## Finding a crystal with a given substitution energy among point defects in crystals that contain carbon

Calculations with r2SCAN (GPAW) were run on one candidate after the other to find which of 11 point defects in crystals that contain carbon has a substitution energy of −1.33 eV, with a tolerance of 0.30 eV.

Each candidate's change in volume per atom has been obtained in earlier calculations. The values are summarised in the following table.

| candidate | crystal structure | defect | change in volume (%) |
|---|---|---|---|
| GeC | rock salt | N-doped, cell of 32 atoms | −0.5 |
| C | diamond | Al-doped, cell of 54 atoms | 3.5 |
| Si4GeC3 | P-43m | As-doped, cell of 32 atoms | −0.7 |
| Si2Ge3C | P3m1 | Ga-doped, cell of 24 atoms | 0.0 |
| ZrSiC2 | R3m | Ga-doped, cell of 28 atoms | 1.3 |
| HfSiC2 | R3m | Ga-doped, cell of 28 atoms | 1.3 |
| SiC | P6_3mc | Se-doped, cell of 32 atoms | 2.9 |
| Ta2NbC3 | P-3m1 | P-doped, cell of 24 atoms | 3.8 |
| HfC | rock salt | Ge-doped, cell of 32 atoms | 3.3 |
| Si3GeSnC3 | P3m1 | Sb-doped, cell of 32 atoms | 0.1 |
| Si3C | P3m1 | As-doped, cell of 32 atoms | 5.2 |

Among point defects in crystals that contain carbon, a larger change in volume per atom has mostly gone with a higher substitution energy in earlier results, and the choice of candidates follows this trend. The first candidate is Sb-doped Si3GeSnC3, with a calculated substitution energy of 1.67 eV. The value lies above the target. The search therefore moves to As-doped Si4GeC3, whose change in volume per atom of −0.7 % is smaller, and obtains −1.48 eV. This matches −1.33 eV within the tolerance, and the search ends with this crystal.